One of 9 crystals that contain yttrium is wanted with a basal-plane thermal expansion coefficient at 300 K of 13.86 ×10⁻⁶/K, within 0.30 ×10⁻⁶/K. Candidates are calculated one at a time with PET-OMAD-S, using UPET. Previous calculations supply the starting point here, namely the shear modulus of each candidate:

| candidate | structure | shear modulus (GPa) |
|---|---|---|
| LuYP2O8 | I-4m2 | 71 |
| YAg2 | I4/mmm | 34 |
| YTlTe2 | R-3m | 20 |
| NaYO2 | R-3m | 48 |
| KYO2 | R-3m | 52 |
| YSc2N3 | P-3m1 | 146 |
| YAu2 | I4/mmm | 44 |
| Y2AsPO8 | I-4m2 | 59 |
| CsYTe2 | R-3m | 17 |

Among crystals that contain yttrium, the shear modulus and the basal-plane thermal expansion coefficient at 300 K tend to move in opposite directions in earlier results, so a higher shear modulus points to a smaller basal-plane thermal expansion coefficient at 300 K. This helps decide where to look.

1. For CsYTe2, the first crystal tried, the result is 15.56 ×10⁻⁶/K.
2. Since the value is above the target, the search moves to a crystal with a higher shear modulus, namely YAg2 (34 GPa), which gives 13.68 ×10⁻⁶/K.

This result is close enough to the target of 13.86 ×10⁻⁶/K, which makes this crystal the one sought.